The aim was to find the pressure at which HfTaNb2N4 (P2/m) attained a lattice parameter a of 5.3508 Å within 0.0030 Å. Calculations were performed with LDA in Quantum ESPRESSO. Only the settings 0, 2.5, 5 and 10 GPa were available for the calculations.

The starting point was 0 GPa, with a result of 5.3594 Å.

The value obtained so far was too high. Since pressure usually shortens the lattice parameters, the search moved to 2.5 GPa, which gave 5.3461 Å.

The search ended without a match. The neighbouring settings 0 GPa and 2.5 GPa bracketed the target of 5.3508 Å, yet both results were outside the tolerance. 2.5 GPa came closest, at 5.3461 Å, and a straight line between the two results reached the target at roughly 1.6 GPa.